We seek, among 12 crystals of space group Cmcm, a crystal whose Debye temperature is 304.4 K, to within 20.0 K. Candidates are calculated one after another with PET-OMAD-S in UPET 0.3.1.

For each candidate, the mean atomic mass is known in advance, as listed below.

\begin{tabular}{lr}
\hline
candidate & mean atomic mass (u) \\
\hline
WO3 & 58.0 \\
Pd3Mo2 & 102.2 \\
YSc2In2N5 & 47.8 \\
LaPt & 167.0 \\
Si & 28.1 \\
BaSn & 128.0 \\
BaGe2Sn & 100.3 \\
Ga2Tl2Te3Se & 126.2 \\
ZrNi & 75.0 \\
SrPd & 97.0 \\
LiTi2N3 & 24.1 \\
Ag2SiO3 & 48.6 \\
\hline
\end{tabular}

Among crystals of space group Cmcm, a higher mean atomic mass has in earlier results mostly gone together with a lower Debye temperature. The search draws on this tendency.

The first candidate is WO3. Its Debye temperature comes out as 435.9 K. Too high a result points to a crystal with a higher mean atomic mass. The choice is SrPd, with 97.0 u. It yields 201.1 K. Through the two latest results we draw a straight line, which meets the target near a mean atomic mass of 79.8 u. We take ZrNi, with 75.0 u, and obtain 297.5 K. This meets the target of 304.4 K within the tolerance. The crystal sought has been found after three runs.